Among 13 crystals of space group Pn-3m, we look for one with a band gap of 1.11 eV within 0.10 eV. PBE calculations in FLEUR handle one candidate after the other. All structures use geometries that PBEsol relaxed beforehand.

We already know the mean atomic mass of every candidate, as the following table shows.

| candidate | mean atomic mass (u) |
|---|---|
| Na3LiO2 | 18.0 |
| Au2S | 142.0 |
| Mg3As2 | 44.6 |
| Zn3Sb2 | 87.9 |
| In2O | 81.9 |
| Cd3Sb2 | 116.2 |
| Zn3As2 | 69.2 |
| Hg2S | 144.4 |
| NaLi3O2 | 12.6 |
| Mg3P2 | 27.0 |
| Ag2Se | 98.2 |
| Hg2O | 139.1 |
| Li2O | 10.0 |

Among crystals of space group Pn-3m, a higher mean atomic mass mostly goes with a smaller band gap, according to earlier results. The search uses this to pick candidates.

We start with NaLi3O2, whose band gap comes out as 3.89 eV. The result exceeds the target. We pick Cd3Sb2, with a higher mean atomic mass of 116.2 u, and obtain 0.00 eV. A straight line through the last two results puts the target at a mean atomic mass of about 86.6 u. Among the remaining candidates, Zn3Sb2 comes nearest (87.9 u), and it gives 0.00 eV. To raise the value, the next candidate is Mg3As2, with a lower mean atomic mass of 44.6 u. It gives 0.66 eV. A linear estimate through the last two results gives a mean atomic mass of about 15.1 u for the target. Na3LiO2, at 18.0 u, comes closest among those left and yields 2.46 eV. A linear estimate from the last two results places the target near a mean atomic mass of 38.0 u. The closest remaining candidate is Mg3P2, at 27.0 u, which yields 1.09 eV. With this result inside the tolerance, the search is complete.